**Finding the biaxial strain in the (001) plane that gives Ba2TiSnO6 (P4mm) the wanted minimum direct gap**

Here we search for the biaxial strain in the (001) plane at which the minimum direct gap of Ba2TiSnO6 (P4mm) equals 2.55 eV to within 0.01 eV, using PBE in SIESTA. We can only run the calculation at -1, -0.5, 0, +0.5 and +1 %.

At 0 %, the first run gives 2.68 eV. The result is too high, and with just one run the direction is unclear. We therefore try -0.5 %, which gives 2.75 eV. A linear estimate based on the last two runs gives about +0.93 %. The closest available choice is +1 %, which yields 2.55 eV. That is within the tolerance, so the search stops here.

For reference, here are all the runs described above, in the order we made them.

| strain (%) | minimum direct gap (eV) |
|---|---|
| 0 | 2.68 |
| -0.5 | 2.75 |
| 1 | 2.55 |